On the thickness of a film with (11-20) faces required for a prescribed minimum direct gap of AgBr (wurtzite)

At which thickness of a film with (11-20) faces does the minimum direct gap of AgBr (wurtzite) attain 1.169 eV, within a tolerance of 0.040 eV? This question is addressed by LDA calculations in CP2K 2026.2. Runs could be performed exclusively at 4.4, 8.7, 13.1 and 17.4 Å, and no intermediate settings were considered.

At 8.7 Å, the first result is 1.547 eV. The first value is above the target, and a single point cannot show the trend. A run at 17.4 Å therefore follows, giving 1.172 eV. The value thus meets the target of 1.169 eV within the stated tolerance, and the search ends here after two runs.